Using PBEsol in GPAW, we vary the share of Pb replaced by Sr for PbF2 (fluorite) until its density comes to 5.274 g/cm³, within 0.200 g/cm³. Keep in mind that runs can be done only at 0, 25, 50, 75 and 100 %.

At 50 %, the first result is 6.223 g/cm³. This is too high, and one run does not tell us which way to go. A second run at 25 % gives 7.112 g/cm³. A linear estimate from the last two runs puts the target near 77 %. We run at 75 %, the closest setting available, and get 5.306 g/cm³. This meets the target of 5.274 g/cm³ within the tolerance, so no further runs are needed. In total the search took three runs.

The runs described above are listed here in the sequence in which they were done.

```
share replaced (%),density (g/cm³)
50,6.223
25,7.112
75,5.306
```